We want the biaxial strain in the (001) plane at which Ti4Al3CoCu8 (P4/mmm) has an in-plane stress of 0.76 GPa, within 0.10 GPa. To find it, runs are made with PBEsol in the unnamed plane-wave code. A run may be requested at -1.6, -0.8, +0.8 and +1.6 %, but not at any other setting.

The search starts at +1.6 %. The result there is 1.39 GPa. So far the result is too high. Given that more stretching needs more tensile stress, the setting on the side indicated is +0.8 %, and it yields 0.74 GPa. The result falls within the tolerance, so no further runs are needed. In all, two runs were made.